**Finding a crystal with a given defect formation energy among point defects in crystals that contain aluminium**

Which of 10 point defects in crystals that contain aluminium has a defect formation energy of 2.341 eV, within 0.200 eV? We calculate the defect formation energy for one candidate at a time, with r2SCAN in the unnamed plane-wave code.

Earlier work gives us the outward shift of the neighbours for all candidates. The table collects them.

```
candidate   crystal structure                                              defect  mean outward shift of neighbours (Å)
Al2RuB6                  R-3m                  B-on-Al antisite, cell of 36 atoms                                 -0.05
Na3LiAl4O8                 C2          Na vacancy (site 2 of 2), cell of 31 atoms                                  0.08
Al5Mo                    R-3c                        Mo vacancy, cell of 47 atoms                                  0.00
AlGa4In3P8                 Pm           P vacancy (site 8 of 8), cell of 31 atoms                                 -0.11
MnAl2O4                spinel                        Mn vacancy, cell of 27 atoms                                  0.07
Al13Os4                  C2/m   Os-on-Al antisite (site 5 of 7), cell of 34 atoms                                 -0.04
ScAl2InN4                P3m1                 In-on-Sc antisite, cell of 32 atoms                                  0.05
Al4CoIr2                 R-3m  Ir-on-Al antisite (13-fold site), cell of 28 atoms                                  0.01
Al2GaInN4               P-42m                 Al-on-In antisite, cell of 32 atoms                                 -0.20
Al10WMo                  P312          Al vacancy (site 5 of 5), cell of 35 atoms                                 -0.02
```

We draw on earlier results for point defects in crystals that contain aluminium. In these, a larger outward shift of the neighbours mostly means a higher defect formation energy. That steers the choice.

Candidate one is the In-on-Sc antisite in ScAl2InN4. The calculation gives 3.728 eV. Too high. The Mo vacancy in Al5Mo has a smaller outward shift of the neighbours, 0.00 Å. Its result is 1.626 eV. A straight line through the two latest results points to an outward shift of the neighbours near 0.02 Å. The remaining candidate closest to this is the Ir-on-Al antisite in Al4CoIr2 (0.01 Å). The calculation yields 2.460 eV. This crystal meets the target. No further calculation is needed.